Task: find the biaxial strain in the (001) plane that gives GaAg6Bi (Pmm2) a mean nearest-neighbour distance of 2.848 Å, within 0.001 Å. The answer comes from PBEsol calculations done in SIESTA 5.4.2. The search is limited to the settings -2.25, -1.5, -0.75 and 0 %, since runs are possible there and nowhere else.

A first run at 0 % gives 2.873 Å. So far the result is too high. It is known that stretching a crystal usually moves its atoms apart. This points to -0.75 % as the next setting, which gives 2.867 Å. The change was in the right direction but too small. Continuing to -1.5 % gives 2.858 Å. A linear estimate from the last two runs points to about -2.33 %. The closest setting on offer is -2.25 %. It gives 2.848 Å. That meets the target within the tolerance, so the search finishes with four runs.

The following table gives each run in sequence, from first to last.

| strain (%) | mean nearest-neighbour distance (Å) |
|---|---|
| 0 | 2.873 |
| -0.75 | 2.867 |
| -1.5 | 2.858 |
| -2.25 | 2.848 |